## Search for the biaxial strain in the (001) plane that gives Ba2ZrPbO6 (I4/m) the wanted mean nearest-neighbour distance

Using MACE 0.3.16 with MACE-MPA-0, a series of runs for Ba2ZrPbO6 (I4/m) was made to locate the biaxial strain in the (001) plane that gives a mean nearest-neighbour distance of 2.2747 Å to within 0.0007 Å. Runs are restricted to -0.8, 0, +0.8 and +1.6 %.

The search begins at 0 %, where the result is 2.2704 Å. So far the result is too low, and stretching a crystal usually moves its atoms apart. The search therefore moves to +1.6 %, where the value is 2.2766 Å.

The linear estimate based on the last two runs is about +1.11 %. Running at the nearest available setting, +0.8 %, yields 2.2733 Å. For the neighbouring settings +0.8 % and +1.6 %, the results lie on either side of 2.2747 Å, yet neither is close enough. The search therefore ends without a match. The nearest result, 2.2733 Å, belongs to +0.8 %, and a linear estimate puts the target at about +1.14 %.